Using SCAN in VASP, the formation energy of 13 crystals of four elements is calculated one at a time until one comes to -0.6406 eV/atom, within 0.1000 eV/atom.

From earlier calculations, the volume per atom of each candidate is already known. Here they are:

| candidate | structure | volume per atom (Å³) |
|---|---|---|
| Ni2PdRuGe4 | Pm | 14.17 |
| Hf3Al2W3C4 | P3m1 | 13.20 |
| Mg2SnPBr3 | P4/mmm | 25.49 |
| Ag6SbAsO8 | P23 | 14.82 |
| Cs2Pb2I5Br | I4/mmm | 48.54 |
| W2Mo2Si5Ge3 | Pm | 13.88 |
| Ge2Sn2Se3S | R-3m | 23.84 |
| GeSnTeS | P4/mmm | 26.03 |
| MgZn2CdO4 | Pm | 13.39 |
| HfAl2PbO6 | P4/mmm | 9.98 |
| NbPbAsO6 | P312 | 13.64 |
| SrTi2PbO6 | P4/mmm | 12.02 |
| W2MoSi4Ge2 | Fmm2 | 13.81 |

What helps here is that, for crystals of four elements, earlier results show a larger volume per atom mostly going with a higher formation energy. I picked candidates on that basis.

Starting with MgZn2CdO4, the result was -1.8071 eV/atom.

The result lies below the target. The next candidate was GeSnTeS, with a larger volume per atom of 26.03 Å³, and it gave -0.0536 eV/atom.

Drawing a straight line through the last two results, the target should lie near a volume per atom of 21.80 Å³. The closest remaining candidate is Ge2Sn2Se3S (23.84 Å³), which gave -0.2594 eV/atom.

Since the result is above the target, I moved to a smaller volume per atom and took Ag6SbAsO8 (14.82 Å³), which gave -0.7048 eV/atom.

That matches the target of -0.6406 eV/atom within the tolerance, so this is the crystal I was looking for. It took four runs to find it.